This section reports on a search among 14 crystals of space group R-3 for one with a lattice parameter a of 6.3079 Å, with a tolerance of 0.0400 Å. Each candidate is calculated in turn with LAK in VASP.

Each candidate's mean atomic mass, known beforehand, is given in the following table.

```
candidate  mean atomic mass (u)
La2CdSiO6                 51.43
SrSnB2O6                  32.39
AgSbO3                    55.53
TaSn2BiO6                 72.33
CdTiO3                    41.65
CaSnB2O6                  27.64
BaSnB2O6                  37.37
Na2MgC2O6                 17.30
MgAg2C2O6                 32.73
TiMnO3                    30.16
Na2PdO6                   27.60
Ag2WSnO6                  61.43
Li8HfO6                   22.00
MgSnB2O6                  26.06
```

The choice among the candidates draws on earlier results for crystals of space group R-3, in which those with a higher mean atomic mass mostly also have a larger lattice parameter a.

The search started from MgSnB2O6, for which the calculated lattice parameter a is 4.7282 Å. Because the result is too low, a candidate with a higher mean atomic mass followed, namely Ag2WSnO6 with 61.43 u. The calculated value is 5.5707 Å. As the value is too low, the search moved to a higher mean atomic mass, taking TaSn2BiO6 (72.33 u). The outcome was 6.3130 Å. This crystal is therefore the one sought, and the search is concluded after three runs.